Searching crystals of space group R-3m that contain nitrogen for a given band gap

Here the aim is to find, among 10 crystals of space group R-3m that contain nitrogen, one with a band gap of 2.510 eV, within 0.100 eV. The calculations use PBE in VASP and cover one candidate at a time. These calculations start from structures relaxed with PBEsol. The mean atomic mass is already known for all candidates. It is given in the table below.

| candidate | mean atomic mass (u) |
|---|---|
| ScAlN2 | 25 |
| MgSiN2 | 20 |
| TaNb3N4 | 64 |
| Nb4CN3 | 53 |
| ScGaN2 | 36 |
| SiGe5N8 | 36 |
| Ti2CN | 30 |
| Zr2NO | 53 |
| Sr2N | 63 |
| ScInN2 | 47 |

Earlier work on crystals of space group R-3m that contain nitrogen gives a rule. A higher mean atomic mass mostly means a smaller band gap. The search follows this rule.

Ti2CN is the first candidate. Its band gap is 0.000 eV. The result is too low. The next candidate is MgSiN2, with a lower mean atomic mass of 20 u. It gives 4.330 eV. On a straight line through the last two points, the target lies at a mean atomic mass of about 24 u. ScAlN2, with 25 u, is nearest among those left. Its result is 0.758 eV. The search ended without a match. From the results so far and the search rule, the wanted crystal should have a mean atomic mass between 20 u and 25 u. None of the untried candidates lies in that range. The closest result was that of ScAlN2, with 0.758 eV.